Which of 9 crystals that contain lithium has a band gap of 2.22 eV, within 0.08 eV? The band gap is calculated with revTPSS in VASP, one candidate at a time. Relaxation of the crystal structures preceded these calculations and was carried out with PBEsol. For each candidate, the mean atomic mass is available in advance, as shown here.

```
candidate          mean atomic mass (u)
NaLiBi2O6 (R32)                      54
Li6Br3N (Fm-3m)                      30
LiNbBr6 (R-3)                        72
LiNbO3 (R-3c)                        30
Li3InH8N4 (I-4)                      12
LiGaSe2 (P-3m1)                      59
LiGa2Pd (Heusler)                    63
LiTaO3 (R-3)                         47
LiNbCl6 (R-3)                        39
```

For crystals that contain lithium, earlier work suggests a general tendency: where the mean atomic mass is higher, the band gap is mostly smaller. The search makes use of this. For LiGaSe2, the first crystal examined, the result is 0.74 eV. Too low, then. Moving to a lower mean atomic mass leads to LiNbCl6 (39 u), for which the calculation returns 2.21 eV. The result identifies this crystal as the one sought, which concludes the search.